# Al2Ga2InSb5 (Imm2): minimum direct gap against pressure

At what pressure does the minimum direct gap of Al2Ga2InSb5 (Imm2) equal 0.50 eV to within 0.02 eV? This is determined by PBE+D3(BJ) calculations in CP2K. The set of permitted settings is restricted to 0, 2, 4 and 6 GPa.

The search begins at 0 GPa, where the value obtained is 0.31 eV. An extreme setting was used first and gave a value below the target. The search is thus confined to the settings on the opposite side, of which 2 GPa is taken next. It yields 0.50 eV. The deviation from 0.50 eV is within the tolerance. The search is complete after two runs.